# Screening crystals that contain boron by minimum direct gap

Question: which of 10 crystals that contain boron has a minimum direct gap of 1.0 eV, within 0.1 eV? The minimum direct gap is calculated one candidate at a time with r2SCAN+D4 in VASP. Geometry relaxation was done separately, with PBE+D3(BJ).

Candidates with their known mean atomic mass:

| candidate | mean atomic mass (u) |
|---|---|
| AlB5N6 (P-62m) | 13.76 |
| AlB7N8 (Imm2) | 13.42 |
| AlBN2 (R3) | 16.45 |
| AlB3N4 (Pmm2) | 14.43 |
| AlB5N6 (P-6m2) | 13.76 |
| InB7N8 (Imm2) | 18.91 |
| BSbN2 (R3) | 40.15 |
| AlB3As4 (Imm2) | 44.89 |
| Al2GaBN4 (P-6m2) | 23.82 |
| AlB3P4 (Imm2) | 22.91 |

The choice of candidates follows a trend seen earlier for crystals that contain boron. Those with a higher mean atomic mass mostly have a smaller minimum direct gap.

1. AlB7N8 is calculated first and gives 3.4 eV.
2. To bring the value down, Al2GaBN4 is chosen for its higher mean atomic mass (23.82 u). Result: 2.1 eV.
3. The result is too high. Moving to a higher mean atomic mass, BSbN2 at 40.15 u gives 2.9 eV.
4. The rule of thumb fails for BSbN2: its result moved away from the target. So mean atomic mass is not the only factor. The search goes on. To bring the value down, AlB3As4 is chosen for its higher mean atomic mass (44.89 u). Result: 1.0 eV.

This crystal is the one that was looked for, and the search ends.